Using LAK in VASP, we went through 10 films that contain chlorine one candidate at a time, looking for one with an electron affinity of 4.48 eV, within 0.10 eV. The crystal structures had been relaxed with PBE before these calculations.

Each candidate's band gap is already available from earlier calculations, and we list these values here.

```
candidate        crystal structure                    film  band gap (eV)
KNaCl2(110)                      –   8 Å, K at the surface          5.132
KClO4(001)                       –   7 Å, O at the surface          6.179
TlCl(001)                rock salt                  16.3 Å          3.060
NaCl(110)                        –  8 Å, Na at the surface          5.060
CsRbICl(11-20)                 R3m                   5.1 Å          4.258
Li4AgCl5(100)               I4/mmm                   7.5 Å          3.718
NaAgCl2(110)                     –  8 Å, Ag at the surface          2.767
Na3BrCl2(11-20)              P-6m2                   8.0 Å          4.887
NaLiCl2(110)                     –  8 Å, Li at the surface          5.258
KSeClO3(001)                     –  7 Å, Se at the surface          1.603
```

Among films that contain chlorine, a larger band gap has mostly gone together with a smaller electron affinity in earlier results. This trend guides which candidate we try next.

Calculating KClO4(001) first, we find an electron affinity of 1.75 eV.

Being below the target, this calls for a candidate with a smaller band gap. NaAgCl2(110), at 2.767 eV, gives 4.16 eV.

The result falls short of the target, which points to a smaller band gap. We therefore take KSeClO3(001) (1.603 eV) and obtain 4.43 eV.

This meets the target of 4.48 eV within the tolerance, so the search ends with this crystal.